## Tuning the mean nearest-neighbour distance of Zn6TeCN2 (Pmn2_1) by biaxial strain in the (100) plane

The mean nearest-neighbour distance of Zn6TeCN2 (Pmn2_1) is to reach 1.984 Å, within 0.001 Å, by choice of the biaxial strain in the (100) plane. Runs use PBE in VASP. The settings open to calculation are 0, +1.2, +2.4 and +3.6 %, and no others.

A first run at +3.6 % yields 1.988 Å. The current value is too high. It is known that stretching a crystal usually moves its atoms apart. The next setting is therefore +1.2 %, giving 1.981 Å. The last two runs, joined by a straight line, put the target at about +2.2 %. The run at +2.4 %, nearest available, gives 1.984 Å. This is within the tolerance. The search is complete after three runs.